The change in volume per atom of scandium-doped crystals that contain oxygen and the search for a target value

I wanted to find out which of 11 scandium-doped crystals that contain oxygen had a change in volume per atom of 1.4 %, within 0.2 %. The candidates were calculated one at a time with PBEsol in Quantum ESPRESSO. Before the search, the distance to the site's neighbours of each candidate was collected from earlier calculations:

| candidate | crystal structure | defect | mean distance to neighbours (Å) |
|---|---|---|---|
| LaYAl2O6 | Imm2 | Sc-doped, cell of 40 atoms | 2.59 |
| MgO2 | R-3m | Sc-doped, cell of 24 atoms | 2.10 |
| TiSnPb2O6 | P4mm | Sc-doped, cell of 40 atoms | 2.11 |
| ZrTiO4 | I-4m2 | Sc-doped, −1% biaxial strain in the (001) plane, cell of 30 atoms | 2.07 |
| Ba2TiSnO6 | Fm-3m | Sc-doped, cell of 40 atoms | 2.07 |
| CrO2 | P4_2/mnm | Sc-doped, cell of 24 atoms | 2.04 |
| ZrHf3O8 | Pmm2 | Sc-doped, cell of 24 atoms | 2.09 |
| Sr2TiNbO6 | I4/m | Sc-doped, cell of 30 atoms | 2.69 |
| HfTiO4 | Pmn2_1 | Sc-doped, cell of 24 atoms | 2.04 |
| SrHf2PbO6 | I-42m | Sc-doped, cell of 40 atoms | 2.09 |
| TiO2 | Pnma | Sc-doped, cell of 24 atoms | 2.03 |

The choice was guided by earlier results for scandium-doped crystals that contain oxygen, in which a larger distance to the site's neighbours was mostly found together with a smaller change in volume per atom.

First, Sc-doped TiSnPb2O6 was calculated, giving a change in volume per atom of 0.4 %.

Since the result was below the target, I moved to a smaller distance to the site's neighbours and took Sc-doped CrO2 (2.04 Å). This gave 2.8 %.

This was too high, so a crystal with a larger distance to the site's neighbours was chosen next: Sc-doped ZrHf3O8, whose distance to the site's neighbours was 2.09 Å. It gave -0.1 %.

To bring the value up, a candidate with a smaller distance to the site's neighbours was needed. The choice was Sc-doped ZrTiO4, at 2.07 Å, and its result was 1.3 %.

The result was within the tolerance, so this crystal was the one looked for.